Among 10 crystals of three elements, I searched for one with a minimum direct gap of 0.813 eV, within 0.100 eV. The calculations used r2SCAN+rVV10 in the unnamed code, one candidate per run. The crystal structures had been relaxed beforehand with r2SCAN, a different method from the one used here.

This table lists the known mean atomic mass of every candidate.

| candidate | structure | mean atomic mass (u) |
|---|---|---|
| AlAgO2 | R-3m | 41.71 |
| MgZnO2 | Cm | 30.42 |
| LuNbO4 | C2/m | 55.31 |
| Si3Sn9O16 | C222 | 50.31 |
| Al2Ga3Sb5 | R3m | 87.19 |
| FeAsSe | P2_1/c | 69.91 |
| AlGa4P5 | R3m | 46.07 |
| AlHO2 | Pmn2_1 | 15.00 |
| TaVO5 | P2_1/m | 44.56 |
| Al2Ga3P5 | R3m | 41.80 |

For crystals of three elements, earlier results link the two properties in opposite directions. Those with a higher mean atomic mass mostly have a smaller minimum direct gap. I picked candidates on that basis.

1. I started with AlGa4P5, which gives 2.158 eV.
2. The result is above the target. I moved to a crystal with a higher mean atomic mass, FeAsSe with 69.91 u. It comes out at 0.753 eV.

That matches the target of 0.813 eV. The search ends with this crystal, after two runs.